Target: a density of 5.37 g/cm³ for Cd2SeS (P-4m2), within 0.01 g/cm³, reached by adjusting the biaxial strain in the (001) plane. Each run is a Stillinger-Weber calculation in LAMMPS. Only the settings -2.4, -1.6, -0.8 and 0 % can be used for runs.

The first run is made at 0 %. Result: 5.32 g/cm³.

So far the result is too low. It is known that stretching a crystal usually lowers its density. The next setting was therefore -0.8 %, which gave 5.37 g/cm³. This is within the tolerance of the target, and the search ends.